# Adjusting biaxial strain in the (001) plane to reach a given band gap in HfGeO4 (Cmmm)

Goal: a band gap of 1.503 eV for HfGeO4 (Cmmm), within 0.008 eV, set by biaxial strain in the (001) plane. All runs are LDA calculations in GPAW. The answer must come from runs at -3, -1.5, 0, +1.5 and +3 %, since these are the only settings that can be computed.

The search begins at 0 %, with a result of 1.574 eV. The value is above target. To find the direction, the next run is at +1.5 %: 1.526 eV. The trend is correct but the target is not reached. At +3 %: 1.486 eV. Look at +1.5 % and +3 %. No other setting lies between them. The target of 1.503 eV falls between their results. But both results miss the tolerance. So the search ends with +3 % as the closest, at 1.486 eV. Drawing a straight line between the two results gives about +2.4 %.